**Tuning the minimum optical phonon frequency of Na4AsBr (I4/mmm) by biaxial strain in the (001) plane**

For Na4AsBr (I4/mmm), the biaxial strain in the (001) plane that gives a minimum optical phonon frequency of 22 cm⁻¹, within 1 cm⁻¹, is sought with PET-OMAD-S calculations in UPET. The search is limited to runs at -3, -2, -1 and 0 %.

The search starts at 0 % and gets 43 cm⁻¹. The first run used the extreme setting and gave a value that is too high, so only settings on one side remain. The next is -2 %, which gives 29 cm⁻¹. The last two runs, joined by a straight line, point to about -3.0 %. -3 % is the closest available and gives 22 cm⁻¹. The result lies within tolerance, and the search is complete after three runs.